To find which of 10 films that contain indium reaches a surface energy of 2.55 J/m² within 0.08 J/m², the candidates are calculated in turn with PBE in VASP 6.6.1. The following table gives the mean nearest-neighbour distance of the candidates, as obtained in earlier calculations.

```
candidate	crystal structure	film	mean nearest-neighbour distance (Å)
InAgSn(11-20)	P3m1	6.8 Å	2.873
CaAl2InAs(11-20)	P3m1	8.8 Å	2.731
Sc2InN3(10-10)	P-3m1	8.4 Å	2.100
Al2In3As2P3(11-20)	R3m	8.3 Å	2.477
Sc4InN5(110)	I4/mmm	4.6 Å	2.156
InPbTe2(11-20)	R-3m	4.5 Å	3.015
Al2GaIn2As5(11-20)	R3m	6.3 Å	2.527
InCuSeS(11-20)	P3m1	4.0 Å	2.350
Sc3InN4(010)	P2_1/m	6.5 Å	2.098
AlInSbAs(11-20)	R3m	8.7 Å	2.599
```

The choice of candidates is guided by earlier results for films that contain indium: there, a larger mean nearest-neighbour distance mostly comes with a lower surface energy.

The search begins with InPbTe2(11-20), which gives 0.15 J/m².

Because the value is too low, the search turns to Sc2InN3(10-10), which has a smaller mean nearest-neighbour distance (2.100 Å). The calculation gives 2.60 J/m².

This value matches 2.55 J/m² within the tolerance, so this crystal is the one that was looked for.